Among 13 crystals of two elements, we look for one with a volume per atom of 12.7 Å³, within 0.8 Å³. We calculate candidates one by one with BLYP+D3(BJ) in VASP.

The table lists the mean atomic mass of each candidate, which we already know.

```
candidate     structure  mean atomic mass (u)
SiC            wurtzite                    20
InAs        zinc blende                    95
MgB2             P6/mmm                    15
YbSi2            P6/mmm                    76
Al2O3              Amm2                    20
PbS              P6_3mc                   120
MgB           CsCl type                    18
CuO           NiAs type                    40
In2Au      antifluorite                   142
Al2O3             P-3m1                    20
CdSe           wurtzite                    96
SnO2             rutile                    50
SnSe          rock salt                    99
```

The choice follows a trend seen in earlier results for crystals of two elements. Those with a higher mean atomic mass mostly have a larger volume per atom. First we calculate SnSe, which gives a volume per atom of 27.3 Å³. Too high. A lower mean atomic mass should help, so we try SiC (20 u) and get 10.3 Å³. A straight line through the last two results puts the target at a mean atomic mass of about 31 u. Of the candidates left, CuO comes nearest (40 u), and it gives 9.5 Å³. CuO goes the wrong way. The rule of thumb fails here, and other factors besides the mean atomic mass matter. We need a higher value, so we choose SnO2, with a higher mean atomic mass of 50 u. Its result is 12.5 Å³. That value matches the target, 12.7 Å³, and the search ends after four runs.